## Which of the crystals with the antifluorite structure has the wanted density?

Among 9 crystals with the antifluorite structure, we want one whose density is 10.3 g/cm³, within 0.3 g/cm³. The density comes from PBE calculations in the unnamed code, one crystal at a time.

The mean atomic mass of each candidate is already known. It is listed below.

\begin{tabular}{lr}
\hline
candidate & mean atomic mass (u) \\
\hline
Ag2I & 114.2 \\
Re2Te & 166.7 \\
B2Te & 49.7 \\
Lu2Al & 125.6 \\
Ca2I & 69.0 \\
W2I & 164.9 \\
Zr2Si & 70.2 \\
Zn2C & 47.6 \\
Cu2Re & 104.4 \\
\hline
\end{tabular}

We use a trend from earlier results. In crystals with the antifluorite structure, a higher mean atomic mass usually comes with a higher density.

The search begins with Ca2I, which gives 2.8 g/cm³. The result is too low. Next comes a crystal with a higher mean atomic mass. We take W2I (164.9 u) and get 13.5 g/cm³. A linear estimate from the last two results gives a mean atomic mass of about 136.2 u. Among the crystals left, Lu2Al is nearest, at 125.6 u. It gives 7.3 g/cm³. The target was 10.3 g/cm³. Based on the results and the rule behind the search, the mean atomic mass of the wanted crystal should lie between 125.6 u and 164.9 u. No candidate left to try has a mean atomic mass there. The nearest value came from Lu2Al: 7.3 g/cm³.